Finding a crystal with a set volume per atom among crystals that contain gallium

Which of these 16 crystals that contain gallium has a volume per atom of 11.828 Å³, to within 0.600 Å³? We work through them one at a time with PBEsol in VASP 6.6.1.

We have the mean atomic mass for all candidates in hand. Here it is.

```
candidate         mean atomic mass (u)
GaSb (I-4m2)                     95.74
Li3Ga2 (R-3m)                    32.05
CaScGaC2 (P-4m2)                 35.76
GaHgSe2Br (P2/m)                101.63
Ga2InN3 (P6_3mc)                 49.38
GaIn5P6 (P3m1)                   69.14
Al2GaP3 (Cc)                     36.10
GaNi6Si2 (P-62m)                 53.12
GaCuSe2 (P3m1)                   72.80
Al2GaAs2N (P3m1)                 47.92
GaInTe2H2 (Pmm2)                 73.63
LaMgGa (P-6m2)                   77.65
HfAlGaMoO8 (Cm)                  41.59
Ti2GaTlS6 (Pmm2)                 56.22
Al4Ga4AsN7 (Cm)                  34.99
MgGaHC (P4/mmm)                  26.76
```

A useful guide for crystals that contain gallium: in earlier results, a higher mean atomic mass mostly came with a larger volume per atom. We choose candidates with this in mind.

Our first calculation is for GaHgSe2Br: 27.111 Å³. Too high. The next candidate is HfAlGaMoO8, with a lower mean atomic mass of 41.59 u, and it gives 12.240 Å³. This is close enough to the target of 11.828 Å³, and the search ends with this crystal after two runs.